**Matching a wanted in-plane stress for TiMoTe4 (P2_1/m) by adjusting the biaxial strain in the (001) plane**

The task is to find the biaxial strain in the (001) plane that puts the in-plane stress of TiMoTe4 (P2_1/m) at 2.2 GPa, with a tolerance of 0.4 GPa. We calculate with LDA, using SIESTA. The available settings are -3, -1.5, +1.5 and +3 %. There are no runs at any other setting.

The first calculation, at +3 %, yields 3.9 GPa. Current value: too high. The physics says that more stretching needs more tensile stress, so the next setting is −1.5 %, and it yields −2.1 GPa. A straight line through the last two runs reaches the target at about +1.7 %. The nearest available setting is +1.5 %, which gives 2.1 GPa. Inside the tolerance. The search finishes after three runs.